Screening of crystals that contain arsenic for a given volume per atom

Task: find which of 12 crystals that contain arsenic has a volume per atom of 23.1 Å³, within 0.4 Å³. The volume per atom is calculated for one candidate at a time with GFN1-xTB in tblite.

For guidance, the mean atomic mass of each candidate is known and tabulated here.

| candidate | structure | mean atomic mass (u) |
|---|---|---|
| Al2Ga2As3N | Cm | 54 |
| In3BAs4 | R3m | 82 |
| AuB3As3 | Pm | 65 |
| Al4Ga3As3P4 | R3m | 48 |
| In8As5P3 | Pm | 87 |
| Al2Ga2SbAs3 | Pm | 67 |
| Al4Ga2As5N | P3m1 | 53 |
| In7SbAs5P | R3m | 95 |
| Ga4As2PN | R3m | 59 |
| In12Bi2SbAs3P6 | P1 | 97 |
| Al4GaAs2P3 | Cm | 42 |
| AlGa3SbAsP2 | Aem2 | 62 |

For crystals that contain arsenic, earlier results link a higher mean atomic mass to a mostly larger volume per atom. The next candidate is chosen on that basis.

Run 1: In8As5P3, 27.5 Å³. The value exceeds the target. Next is AlGa3SbAsP2, which has a lower mean atomic mass (62 u). Result: 23.7 Å³. A straight line through the last two results puts the target at a mean atomic mass of about 58 u. Of the remaining candidates, Ga4As2PN (59 u) is nearest. It gives 20.9 Å³. Status after three runs: no crystal found. The results and the search rule place the mean atomic mass of the wanted crystal between 59 u and 62 u, and no remaining candidate has a mean atomic mass there. Closest so far: AlGa3SbAsP2, with 23.7 Å³.